Using PBE in ABINIT, calculate the band gap of 14 crystals of four elements one by one until one comes to 1.627 eV within 0.080 eV. All crystal structures had first been relaxed with LDA.

Candidates with their known mean atomic mass:

| candidate | structure | mean atomic mass (u) |
|---|---|---|
| ZnAlInO4 | R3m | 38.74 |
| ZrTiTa2Si4 | Pmm2 | 76.67 |
| HfSi2Ge3N8 | C2 | 40.33 |
| TiAlWC | P-6m2 | 67.67 |
| GaInAg2Te4 | I-4 | 113.84 |
| Al2Ga2InP5 | Imm2 | 46.31 |
| CsSc3Au2Te6 | C2/m | 118.94 |
| Mg6TeSe3S2 | P3m1 | 47.87 |
| BaScO2F | P4/mmm | 46.66 |
| WMoSi2Ge2 | Amm2 | 80.20 |
| Ga5InSbAs5 | P3m1 | 79.98 |
| Al2Ga2InN5 | R3m | 37.83 |
| Sr2ZrRuO6 | P4/mbm | 46.35 |
| HgPbTeSe | P3m1 | 153.59 |

Past results for crystals of four elements: where the mean atomic mass is higher, the band gap is mostly smaller. Choosing candidates on that basis.

1. First candidate: Al2Ga2InN5, band gap 1.933 eV.
2. That is above the target. Moved to a higher mean atomic mass with Mg6TeSe3S2, at 47.87 u. Result: 1.643 eV.

This crystal meets the target of 1.627 eV. Search ended after two runs.